For Si5Ge3 (Cm), we search for the pressure that gives a volume per atom of 19.13 Å³, with a tolerance of 0.08 Å³. The calculations use LDA in GPAW. Calculations are limited to this set: 0, 2, 4, 6 and 8 GPa.

Starting at 4 GPa, we obtain 19.78 Å³. A value that is too high has to be corrected, and because pressure lowers the volume per atom, the correction means going to 6 GPa. That run gives 19.42 Å³.

A linear estimate from the last two runs points to about 7.6 GPa. We take 8 GPa, the closest available setting, and get 19.10 Å³. That falls within the tolerance, so the search is finished.

To keep track of what was done, the runs are summarised here in the order they were made.

```
pressure (GPa)  volume per atom (Å³)
4                              19.78
6                              19.42
8                              19.10
```